Which of the crystals that contain ruthenium has the maximum atomic spin moment we need

To find which of 9 crystals that contain ruthenium has a maximum atomic spin moment within 0.20 μB of 2.75 μB, I calculated the candidates in turn with PBE+U, using VASP.

For each candidate, the volume per atom is known from calculations done before:

```
candidate              volume per atom (Å³)
Sr3CrRu2O9 (Cmcm)                     12.62
Sr2VRuO6 (P-1)                        12.19
Eu2Cu2RuP4 (Ibam)                     18.07
Sr3Mn2RuO9 (P6_3/mmc)                 12.46
Sr3MnRu2O9 (P6_3mc)                   13.00
Ba2VRuO6 (Fmmm)                       12.95
Co5RuO8 (Cm)                          10.91
Gd2Ga3Ru (P6_3/mmc)                   19.40
GdCu8Au2Ru (P6_3/mmc)                 14.74
```

Earlier results for crystals that contain ruthenium show that those with a larger volume per atom mostly have a larger maximum atomic spin moment, so I used that to guide my choice.

The first crystal I calculated was Sr3MnRu2O9, which gave 4.26 μB. That was too high. I tried Sr2VRuO6 next, with a volume per atom of 12.19 Å³, which is smaller, and found 1.42 μB. A straight line through the last two results puts the target at a volume per atom of about 12.57 Å³. Of the crystals left, Sr3CrRu2O9 comes nearest (12.62 Å³), and it gave 2.76 μB. That makes this the crystal I was after, matching 2.75 μB closely enough.